**Screening crystals that contain oxygen for a target band gap**

Here we search among crystals. There are 16 crystals that contain oxygen to choose from. We want a band gap of 0.9 eV (within 0.2 eV). Each calculation uses VASP with PBEsol and covers one candidate. Before we start, here is the formation energy of each candidate, taken from earlier calculations.

| candidate | structure | formation energy (eV/atom) |
|---|---|---|
| SrCaRu2O6 | P4/mmm | -1.842 |
| Ba2CdHgO4 | Pmn2_1 | -1.705 |
| Ba3Ti2SnO9 | Cmm2 | -2.920 |
| La2ScTaO7 | Cmmm | -3.254 |
| TaNb2WO8 | Pmmm | -2.468 |
| MgTiO3 | Imma | -2.966 |
| Sc2TiSiO7 | Cm | -3.320 |
| BaMnSO2 | P4/mmm | -1.572 |
| Sr3TaAl3Si2O14 | P321 | -3.141 |
| BaTi2SnO6 | Fm-3m | -2.764 |
| TaNb2PO10 | P-4 | -2.602 |
| LiNbMnO4 | P4_322 | -2.246 |
| MgSnO3 | Pca2_1 | -2.143 |
| NaLi2O3 | Amm2 | -1.290 |
| KCu3O2 | R-3m | -0.610 |
| Ti3CO8 | R3m | -2.488 |

Among crystals that contain oxygen, a higher formation energy mostly goes with a smaller band gap. This guides our choice.

Our first calculation is for Ti3CO8. It gives 2.7 eV.

Since the value exceeds the target, the next candidate should have a higher formation energy. This is BaMnSO2, at -1.572 eV/atom, which yields 0.0 eV.

Fit a straight line to the last two points. The target falls at a formation energy of roughly -1.877 eV/atom. We pick SrCaRu2O6 (-1.842 eV/atom), the nearest one left. We get 0.0 eV.

With the result below the target, the search moved to LiNbMnO4, whose formation energy is lower at -2.246 eV/atom, and obtained 0.8 eV.

So this is the crystal that matches the target of 0.9 eV. The search ends.